The goal is a Young's modulus of 38.5 GPa, with a tolerance of 2.0 GPa. We go through 11 crystals that contain tellurium one at a time and calculate the Young's modulus with r2SCAN+D3(BJ) in the unnamed plane-wave code.

Earlier calculations give the formation energy of each candidate, as listed below.

```
candidate      structure  formation energy (eV/atom)
Cd3TeS2            I-4m2                      -0.711
GaGeTe3            P-31m                      -0.155
NbTeSe             P-3m1                      -0.712
MoTeSe             P-6m2                      -0.496
In2TeSe              R3m                      -0.540
AsTeS2                P1                      -0.103
Ga2TeSe            P-6m2                      -0.519
Ga4Te2SeS             Cm                      -0.560
Zn3Hg3Te2Se3S       P31m                      -0.457
InGeTe3            P-31m                      -0.268
TeCO                 R3m                      -0.145
```

Earlier results for crystals that contain tellurium show that those with a higher formation energy mostly have a lower Young's modulus. This guides the choice of the next candidate.

We start with AsTeS2, which gives 11.7 GPa. Too low, so we turn to Zn3Hg3Te2Se3S, whose formation energy of -0.457 eV/atom is lower. It gives 51.8 GPa. From a straight line through the two latest points, the target lies at a formation energy of about -0.340 eV/atom. Among the rest, InGeTe3 with -0.268 eV/atom is closest. It returns 37.9 GPa. The search therefore ends with this crystal as the one sought.